## Biaxial strain in the (001) plane needed for a target mean nearest-neighbour distance in InCo2CuO4 (C2/m)

Target: a mean nearest-neighbour distance of 1.9887 Å for InCo2CuO4 (C2/m), within 0.0010 Å. Setting varied: biaxial strain in the (001) plane. Method: PBE in CP2K. Values are available at -1, 0, +1 and +2 %. Other settings have no entries.

We start at 0 %. This gives 1.9787 Å. Because stretching a crystal usually moves its atoms apart, a value that is too low calls for a move to +2 %. The run with +2 % gives 1.9883 Å. The result is within the tolerance, so no further run is needed.